# Selecting from crystals that contain nickel by Young's modulus

Calculations with SevenNet-0 in SevenNet 0.13.0, done for one candidate at a time, are used to find which of 14 crystals that contain nickel has a Young's modulus of 144.1 GPa, within 6.0 GPa.

Listed below is the volume per atom for each candidate, as found in earlier calculations.

| candidate | volume per atom (Å³) |
|---|---|
| AlNi6Ru (P4/mmm) | 11.4 |
| ZrHfNi6B (P4mm) | 12.5 |
| Ni3Ag2PdSn2 (Pm) | 15.6 |
| Fe5Ni (Cmmm) | 11.4 |
| Co4Ni (Immm) | 10.9 |
| Co4NiGe (P-6m2) | 11.3 |
| Co2Ni2Si3Ge (Pm) | 12.3 |
| In2NiAuPd2 (P3m1) | 16.8 |
| NiBi2 (C2/m) | 23.9 |
| Al4NiAg3 (R-3m) | 15.8 |
| Al4NiAgIr2 (Cmmm) | 14.1 |
| NiAuSn8 (C222) | 24.8 |
| Mn2Fe3Ni4Pd (P4mm) | 12.0 |
| NiCu2Ag (P2) | 13.2 |

Earlier results for crystals that contain nickel show that those with a larger volume per atom mostly have a lower Young's modulus. This guides the choice of candidates. For Fe5Ni, the first candidate, the result is 127.3 GPa. With the value below the target, Co4Ni is tried next for its smaller volume per atom of 10.9 Å³. The result is 167.7 GPa. Since the result is too high, the next candidate has a larger volume per atom. Co4NiGe, with 11.3 Å³, gives 147.3 GPa. Since the result falls within the tolerance of the target, this crystal is the answer and the search ends.